The aim is the biaxial strain in the (001) plane at which TiO2 (P4_2/mnm) has a volume per atom of 10.161 Å³, to within 0.010 Å³. Calculations use LDA in CP2K. The available settings are -1, -0.5, 0, +0.5 and +1 %. No other setting can be run.

The first run, at 0 %, gives 10.058 Å³. It is known that stretching a crystal usually gives it more volume. Because the current value is too low, the next run used +0.5 % and obtained 10.126 Å³. That moved toward the target without reaching it, so the search goes on to +1 %, which gives 10.194 Å³. No setting reaches the target. The neighbouring settings +0.5 % and +1 % bracket 10.161 Å³, but neither result is within the tolerance. The closer one is +1 %, at 10.194 Å³, and a straight line between the two results would reach the target at about +0.76 %.